The question is which pressure brings the volume per atom of Zr2HfSiC4 (P3m1) to 14.41 Å³, within 0.04 Å³. Calculations with r2SCAN in VASP answer it. The available settings are limited to 0, 2.5, 5 and 10 GPa.

First run, at 10 GPa: 14.00 Å³. The last result was too low. Given that pressure lowers the volume per atom, 5 GPa is chosen next. It yields 14.39 Å³. This is within tolerance. The search ends.